Which of 11 crystals of three elements has a band gap of 1.285 eV, within 0.200 eV? We calculated the band gap with HSE06 in VASP, one candidate at a time. The structures entering these calculations had been optimized with PBEsol. The following table gives the known mean atomic mass of each candidate.

```
candidate,structure,mean atomic mass (u)
ScAlN2,Pmmn,24.99
KHF2,I4/mcm,19.53
Zn3Te2Se,I-4m2,88.39
Cd3Hg2Te5,I-4m2,137.64
Al4P3N,P-43m,26.86
La4SbP3,Pm-3m,96.29
ZrSnO4,I-4m2,45.66
CsNa3I4,Pm-3m,88.69
HfSn3O8,P-42m,55.22
ZnCd5S6,P3m1,68.32
CaAuSb,half-Heusler,119.60
```

Earlier results for crystals of three elements show that those with a higher mean atomic mass mostly have a smaller band gap. This trend was used to guide the choice among the candidates. We began with ScAlN2, for which the band gap is 1.976 eV. As the result exceeds the target, we turned to a crystal with a higher mean atomic mass, namely Al4P3N (26.86 u), which yields 1.300 eV. This agrees with the target of 1.285 eV within the tolerance, so this crystal is the one sought, identified after two runs.